I want to find, among 9 crystals of space group Immm, one with a Grüneisen parameter of 0.9, within 0.1. I compute the candidates one after another with PBEsol in VASP.

For each candidate the formation energy is available from earlier calculations and is listed here.

```
candidate  formation energy (eV/atom)
Hf3SnO8                         -3.15
TaPd2                           -0.49
NbPd2                           -0.46
Hf3GeO8                         -3.12
TiNb2C3                         -0.77
Pt2W                            -0.37
SiGe3O8                         -2.03
Hf3SiO8                         -3.33
Mg3ZnF8                         -3.25
```

I guide the choice by a trend seen in earlier results for crystals of space group Immm: those with a higher formation energy mostly have a larger Grüneisen parameter. I begin with NbPd2 and obtain a Grüneisen parameter of 2.2. The last value is too high. I continue with Hf3GeO8, whose formation energy of -3.12 eV/atom is lower, and get 0.9. This is the crystal sought. The search is complete.